The exercise asked at which biaxial strain in the (001) plane the mean nearest-neighbour distance of MnIr (P4/mmm) reached 2.5923 Å, within 0.0009 Å. Calculations with PBEsol in Quantum ESPRESSO were used to answer it. The available settings were -2.4, -1.2, 0, +1.2 and +2.4 %, and no calculations were made between or beyond them.

At 0 %, the first calculation gave 2.5960 Å.

The result so far was too high. Since stretching a crystal usually moves its atoms apart, the next run used -2.4 %, which gave 2.5882 Å.

Drawing a straight line through the last two results, we estimated the target at about -1.1 %. We ran at -1.2 %, the nearest available setting, and obtained 2.5920 Å.

The result was close enough to 2.5923 Å, within the tolerance, and the search stopped here.

The runs, in the order in which they were made, were as follows.

```
strain (%),mean nearest-neighbour distance (Å)
0,2.5960
-2.4,2.5882
-1.2,2.5920
```